The question addressed here is the strain along [010] under uniaxial stress needed for the volume per atom of AlGa2InBi3As (Cm) to reach 32.75 Å³ within 0.02 Å³. It is answered by PET-OMat-S calculations run in UPET. Calculations are available only at -1, 0, +1 and +2 %.

The initial run is made at 0 % and gives 32.48 Å³.

So far the value is too low. It is known that stretching a crystal usually gives it more volume. The next run accordingly used +2 % and obtained 32.75 Å³. This meets the target 32.75 Å³ within the tolerance, and no further run is needed.